The question is this. At which biaxial strain in the (001) plane does the strain normal to the plane of PbF2 (fluorite) reach 1.27 %, within 0.20 %? Calculations with PBE in GPAW will answer it. Calculations are available only at the following settings: -2.4, -1.2, +1.2 and +2.4 %.

The search starts at +1.2 %, which gives -1.13 %. So far the result is too low. It is known that a crystal that is stretched in a plane usually gets thinner across it. The search therefore moves to -2.4 %. The value there is 2.36 %.

A linear estimate from the last two results points to about -1.3 %. We take the closest setting, -1.2 %, and obtain 1.16 %. The target of 1.27 % is thus met. The search required three runs.